**Poisson's ratio of MgB2 (P6/mmm) as a function of share of Mg replaced by Ti**

Calculations with PBEsol in VASP are carried out at several settings of share of Mg replaced by Ti in order to determine where the Poisson's ratio of MgB2 (P6/mmm) reaches 0.178, within 0.003. Runs can be carried out at 0, 25, 50, 75 and 100 % only.

An initial calculation at 25 % yields 0.168. Being below the target, this result calls for a second run to show the direction of change. At 50 %, the value is 0.142. The direction of the last step was wrong. A run at 0 %, on the opposite side, yields 0.179. This result is within the tolerance, and the search ends after three runs.